We look for a crystal among 8 crystals of space group P6/mmm whose maximum zone-centre phonon frequency without LO shift is 209 cm⁻¹, to within 30 cm⁻¹. Each candidate is calculated in turn with r2SCAN, using VASP. The following table lists the volume per atom of each candidate, taken from earlier calculations.

| candidate | volume per atom (Å³) |
|---|---|
| KAs4ClO6 | 17.8 |
| LaAg2 | 24.7 |
| Nb | 18.3 |
| LaCu2 | 20.6 |
| TlBi2 | 32.2 |
| KAs4BrO6 | 18.1 |
| RbIn3Se2 | 29.4 |
| KAs4IO6 | 18.8 |

In earlier results for crystals of space group P6/mmm, crystals with a larger volume per atom were mostly found to have a lower maximum zone-centre phonon frequency without LO shift. This is taken into account when selecting the next candidate.

1. We start with KAs4BrO6, which gives 813 cm⁻¹.
2. To bring the value down, we go to a larger volume per atom. The candidate RbIn3Se2, at 29.4 Å³, gives 141 cm⁻¹.
3. This is too low, so a crystal with a smaller volume per atom is next: LaAg2, whose volume per atom is 24.7 Å³. It gives 153 cm⁻¹.
4. Since the value is too low, the next candidate is LaCu2, with a smaller volume per atom of 20.6 Å³. Its result is 180 cm⁻¹.

It matches the target of 209 cm⁻¹ within the tolerance, and the search stops after four runs.